Share of Te replaced by Se needed to reach a target Debye temperature in CdTe (zinc blende)

We look for the share of Te replaced by Se at which the Debye temperature of CdTe (zinc blende) equals 156.90 K, allowing a tolerance of 1.00 K. The answer comes from calculations with PBE in VASP. Calculations are available only at the following settings: 0, 25, 50, 75 and 100 %.

At 50 %, the starting point, the result is 166.25 K. That lies too high. To learn which way the value moves, a second run is made at 75 %. It gives 173.02 K.

A linear estimate from the last two results puts the target near 15 %. We run the closest available setting, 25 %, and obtain 161.36 K. Drawing a straight line through the last two points gives about 6 % for the target. The nearest setting we can use is 0 %. It gives 156.35 K. That result is close enough to the target of 156.90 K, and no further runs are needed.

The complete set of runs described here is given in the table that follows, in chronological order.

```
share replaced (%),elastic Debye temperature (K)
50,166.25
75,173.02
25,161.36
0,156.35
```